The aim was a transverse strain of −0.25 % for Ba2SrTi3O9 (Cmmm), within 0.05 %, by adjusting the strain along [100] under uniaxial stress. All runs were PBE calculations in Quantum ESPRESSO. I should mention that I'm limited to -2.4, -1.2, +1.2 and +2.4 %, and runs at any other setting aren't possible.

At +2.4 %, the starting point, the result was −0.51 %. So far the value had come out too low. As a crystal that is stretched in one direction usually shrinks across it, the sensible next step was −1.2 %, and that run gave 0.28 %.

Drawing a straight line through the last two results gives about +1.2 % for the target. The closest setting I could use was +1.2 %, and there the result was −0.26 %. That falls within the tolerance, so no further runs were needed.